## A survey of crystals of two elements in pursuit of a target maximum zone-centre phonon frequency without LO shift

The task is to find, among 8 crystals of two elements, one whose maximum zone-centre phonon frequency without LO shift equals 184.44 cm⁻¹ to within 10.00 cm⁻¹. Candidates are calculated one after another with MACE-MPA-0, using MACE 0.3.16. For each candidate, the mean nearest-neighbour distance is already known from previous calculations:

| candidate | structure | mean nearest-neighbour distance (Å) |
|---|---|---|
| SnPb7 | Pmm2 | 2.9805 |
| SrSi2 | CdI2 type | 2.6734 |
| SiC | wurtzite | 1.9012 |
| AgMo5 | P2/m | 2.6793 |
| TcW3 | Pm-3n | 2.5611 |
| FeCo7 | Fmmm | 2.4795 |
| ScRu | CsCl type | 2.7859 |
| VO2 | I4_1/amd | 1.9339 |

Among crystals of two elements, previous calculations indicate that a larger mean nearest-neighbour distance usually goes with a lower maximum zone-centre phonon frequency without LO shift. This trend informs which candidate to examine next. The first calculation, for SrSi2, yields 361.19 cm⁻¹. Too high, then. Moving to a larger mean nearest-neighbour distance leads to SnPb7 (2.9805 Å), for which the calculation returns 128.91 cm⁻¹. A linear estimate from the last two results gives a mean nearest-neighbour distance of about 2.9071 Å. ScRu is nearest among those left. Its mean nearest-neighbour distance is 2.7859 Å, and it gives 164.84 cm⁻¹. The target should lie near a mean nearest-neighbour distance of 2.6797 Å, by a straight line through the last two results. AgMo5 has 2.6793 Å, the nearest value left. The calculation gives 189.42 cm⁻¹. This crystal fulfils the requirement, and no further candidates need to be examined.